Task: find the biaxial strain in the (001) plane that brings the density of In5Sb3As2 (I-4m2) to 5.446 g/cm³. The result may deviate by 0.006 g/cm³. We compute with PBE in VASP. The available settings are -2.25, -1.5, -0.75 and 0 %. No others can be used.

The search begins at -2.25 %. This gives 5.487 g/cm³. The value so far is too high. We know that stretching a crystal usually lowers its density. The next setting is therefore -0.75 %. It gives 5.405 g/cm³. From the last two runs, a straight line gives about -1.50 %. We take -1.5 %, the nearest setting. It returns 5.445 g/cm³. This is within the tolerance. The search ends.